The elastic constant C12 of crystals of the NiAs type and the search for a given value

Using PET-OMAD-S in UPET 0.3.1, I calculated the elastic constant C12 for one candidate at a time, to find which of 10 crystals of the NiAs type reaches 92 GPa within 3 GPa. Earlier calculations provide the volume per atom for all of the candidates, which I list here.

```
candidate  volume per atom (Å³)
VAs                        14.7
CdSe                       22.7
PdTe                       21.1
NbAs                       17.3
CdO                        13.2
CdS                        20.0
NbCu                       16.1
NiAs                       14.0
NbP                        15.6
CdTe                       27.4
```

To choose the next candidate, I relied on earlier results for crystals of the NiAs type: those with a larger volume per atom mostly show a lower elastic constant C12.

The first calculation, for NiAs, gave 126 GPa. That is too high, so I took a crystal with a larger volume per atom next: NbAs, with a volume per atom of 17.3 Å³. It gave 90 GPa. This is the crystal I was looking for, so the search ends here.